The question addressed here is which of 12 crystals that contain silicon has a minimum direct gap of 2.26 eV, within 0.20 eV. The minimum direct gap is calculated with PBEsol in VASP, one candidate at a time. Earlier calculations provide the mean nearest-neighbour distance for each candidate, as given in the following table.

| candidate | mean nearest-neighbour distance (Å) |
|---|---|
| Si3Ge (Cmcm) | 2.360 |
| SrLi2SiO4 (P3_121) | 1.833 |
| HfSi2SnO8 (Immm) | 1.843 |
| Si5GeN8 (F-43m) | 1.835 |
| MgZnSi2O6 (R3) | 1.818 |
| Li4SiCS6 (C2) | 2.068 |
| Si2PbC3 (P6_3mc) | 1.927 |
| MgSiSeC (R3m) | 2.015 |
| SiO2 (P6_422) | 1.617 |
| Cd4SiGeO8 (P2/m) | 1.980 |
| SnSiO4 (P6_3) | 1.674 |
| CdSiO3 (R32) | 1.895 |

Earlier results for crystals that contain silicon show that those with a larger mean nearest-neighbour distance mostly have a smaller minimum direct gap. This guides the choice of candidates.

For MgSiSeC, the first candidate, the calculated minimum direct gap is 0.25 eV.

With the value too low, MgZnSi2O6 is chosen next for its smaller mean nearest-neighbour distance of 1.818 Å. Its result is 4.70 eV.

A straight line through the last two results puts the target at a mean nearest-neighbour distance of about 1.926 Å. Of the remaining candidates, Si2PbC3 comes nearest (1.927 Å), and it gives 1.11 eV.

A straight line through the last two results puts the target at a mean nearest-neighbour distance of about 1.892 Å. Of those left, CdSiO3 comes nearest (1.895 Å), and it gives 2.18 eV.

The search is complete, since this crystal meets the target, 2.26 eV.